The aim is a lattice parameter b of 5.065 Å (tolerance 0.006 Å) for Sr2Tl2PN (Pmmm), to be reached by varying the pressure. Calculations use PET-OMat-S in UPET 0.3.1. The accessible settings are restricted to 0, 0.5, 1 and 2 GPa.

We start at 0 GPa and obtain 5.135 Å.

1 GPa is chosen next because the value is too high and pressure usually shortens the lattice parameters. This run gives 5.066 Å. This value falls inside the tolerance, which concludes the search.